### Control of the mean nearest-neighbour distance of CaF2 (fluorite) through the shear strain between [110] and [001]

I searched for the shear strain between [110] and [001] at which the calculated mean nearest-neighbour distance of CaF2 (fluorite) equals 2.3578 Å within 0.0020 Å. All runs used HSE06 in VASP 6.6.1. I could run the calculations only at the following settings: 0, +1.12, +2.25 and +3.38 %.

I began at 0 %, which gave 2.3716 Å.

Since the first result, taken at the outermost setting, was too high, only one direction was left to explore. The next run used +1.12 % and returned 2.3622 Å.

Going further in the same direction, to +2.25 %, gave 2.3530 Å.

This search found no suitable setting. For the neighbouring settings +1.12 % and +2.25 %, the results lie on either side of 2.3578 Å, each outside the tolerance. I take +1.12 %, at 2.3622 Å, as the closest, and linear interpolation suggests about +1.7 %.